## Search over biaxial strain in the (10-10) plane for a target density in Si4Sn (R-3m)

At which biaxial strain in the (10-10) plane does the density of Si4Sn (R-3m) come to 3.25 g/cm³, within 0.01 g/cm³? Calculations with PBE in VASP 6.6.1 are used to answer this. Runs are possible at -2.4, -1.2, 0, +1.2 and +2.4 % only, so the answer has to be one of these settings.

A first run is made at +2.4 % and gives 3.19 g/cm³. The value so far is too low. Since stretching a crystal usually lowers its density, the next setting is 0 %, which gives 3.30 g/cm³. The last two runs, joined by a straight line, point to about +1.1 %. The run is made at +1.2 %, the nearest available setting, with a result of 3.25 g/cm³. This is within the tolerance, and the search ends after three runs.